## Control of the lattice parameter b of CaZn2 (Imma) by way of the pressure

The aim is to find the pressure at which CaZn2 (Imma) has a lattice parameter b of 7.1107 Å, to within 0.0060 Å. Each run uses PBEsol in VASP. Only the settings 0, 1, 2 and 3 GPa can be computed.

At 2 GPa, the starting point, the result is 7.1495 Å. It is established that pressure usually shortens the lattice parameters. With the value so far too high, the search continues at 3 GPa. The result is 7.1109 Å. The search ends here, after two runs. The result is within the tolerance.